# A crystal with a set volume per atom, chosen from crystals of four elements

One candidate at a time, PBE calculations in Quantum ESPRESSO 7.5 give the volume per atom of 10 crystals of four elements, with the aim of reaching 10.3 Å³ within 0.7 Å³.

For every candidate, the mean atomic mass is known in advance. The values are as follows.

| candidate | structure | mean atomic mass (u) |
|---|---|---|
| NiPt2IrSi4 | Pm | 94.18 |
| Mg3Hg3Se5S | Cm | 91.80 |
| Li2V3MnO8 | P6_3mc | 24.97 |
| BaSrAl7Ge | P4mm | 48.65 |
| Hf2TiWO8 | C2/m | 59.72 |
| RbMgScN2 | P-4m2 | 36.55 |
| MgHgAsBr | P3m1 | 94.93 |
| Y2ScGaN4 | I4/mmm | 43.56 |
| RbRuMoAs2 | I-4m2 | 86.47 |
| AlIn2BO6 | R32 | 36.34 |

Since earlier results for crystals of four elements show a higher mean atomic mass mostly going with a larger volume per atom, the mean atomic mass is used to guide the choice.

For the first candidate, Mg3Hg3Se5S, the calculated volume per atom is 28.1 Å³. The result is too high. Turning to a lower mean atomic mass, the next candidate is Li2V3MnO8 (24.97 u), which gives 10.0 Å³. The search ends here, as this crystal is the one that was looked for.